# Finding the share of Hf replaced by Nb at which Hf2TeSe2S (sheet) attains a chosen density of states near the Fermi level

This section concerns the share of Hf replaced by Nb needed for the density of states near the Fermi level of Hf2TeSe2S (sheet) to reach 0.276 states/eV per atom, within a tolerance of 0.007 states/eV per atom. I ran PBEsol calculations in GPAW 26.7.0 at successive settings. Calculations can be carried out only at the following settings: 0, 8.33, 12.5 and 25 %.

The first run, at 25 %, gave 0.353 states/eV per atom.

Starting from an extreme setting gave a value that was too high. With every remaining setting on one side, 12.5 % was tried next, and the result was 0.302 states/eV per atom.

The last two runs, joined by a straight line, point to about 6.1 %. At 8.33 %, the closest available setting, I obtained 0.277 states/eV per atom.

The result agrees with the target within the tolerance, and the search was complete after three runs.